## Search for the biaxial strain in the (001) plane that gives AlSb (zinc blende) the wanted minimum direct gap

Here the question is at what biaxial strain in the (001) plane the minimum direct gap of AlSb (zinc blende) comes to 1.78 eV within 0.03 eV, and it is answered by r2SCAN calculations run in VASP 6.6.1. Only the settings 0, +1.5, +3 and +4.5 % were accessible in the calculations.

At +4.5 %, the initial value is 1.32 eV. Here the opening run sat at a limit of the range and came out too low. The search therefore turns to the remaining side, where +1.5 % gives 1.77 eV. Since this is within the tolerance, no further runs are needed, and the search is complete after two runs.